The question here is which of the 13 crystals of space group R3 comes to a minimum optical phonon frequency of 160 cm⁻¹, to within 6 cm⁻¹. Calculations are done one candidate at a time, with r2SCAN in the unnamed plane-wave code.

Values of volume per atom from earlier calculations are listed for every candidate below.

| candidate | volume per atom (Å³) |
|---|---|
| Mg2TiGeSe6 | 22.6 |
| Al3GaO6 | 8.8 |
| GdGa3O6 | 10.7 |
| ScAl3O6 | 9.2 |
| Sr2CaGa3Ge3H3 | 18.6 |
| Ga5InN6 | 12.0 |
| MgHfAl2O6 | 9.7 |
| LiTa2AgO6 | 11.5 |
| NaZr2BiO6 | 13.7 |
| MgZnSi2O6 | 8.9 |
| TaWMoN3 | 10.3 |
| Mg2GeSnSe6 | 23.6 |
| LuAlGa2O6 | 10.1 |

For crystals of space group R3, earlier results link a larger volume per atom to a lower minimum optical phonon frequency in most cases, so candidates were chosen with this in mind. Mg2GeSnSe6 is calculated first and gives 69 cm⁻¹. To bring the value up, a candidate with a smaller volume per atom is needed. NaZr2BiO6, whose volume per atom is 13.7 Å³, gives 107 cm⁻¹. Too low. Moving to a smaller volume per atom, the search takes MgZnSi2O6, at 8.9 Å³, which returns 158 cm⁻¹. As this is close enough to the target of 160 cm⁻¹, no further crystals were examined.